## Search over pressure for a chosen lattice parameter c in LiNbO3 (R-3c)

This section records a search for the pressure that brings the lattice parameter c of LiNbO3 (R-3c) to 13.2639 Å, with a tolerance of 0.0300 Å. All runs use PBE in Quantum ESPRESSO. Calculations are available only at the following settings: 0, 5, 10 and 20 GPa.

The search begins at 0 GPa, which gives 13.7860 Å. It is known that pressure usually shortens the lattice parameters. With the current value too high, the next run therefore uses 10 GPa and returns 13.5103 Å.

A linear estimate based on the last two runs gives about 18.9 GPa. Taking the nearest available setting, 20 GPa, the result is 13.2594 Å. This is within the tolerance, and the search ends after three runs.